Search over biaxial strain in the (0001) plane for W4TeSe7 (P3m1). Goal: volume per atom 19.892 Å³ ± 0.040 Å³. Each run uses PET-OMAD-S+D3(BJ) in UPET 0.3.1. Runs are available only at -1, 0, +1 and +2 %.

Run 1 at 0 % yields 19.319 Å³.

The last result was too low. Given that stretching a crystal usually gives it more volume, +1 % is chosen next. It yields 19.601 Å³.

A straight line through the last two runs reaches the target at about +2.0 %. The nearest available setting, +2 %, gives 19.893 Å³.

This is within tolerance. The search ends.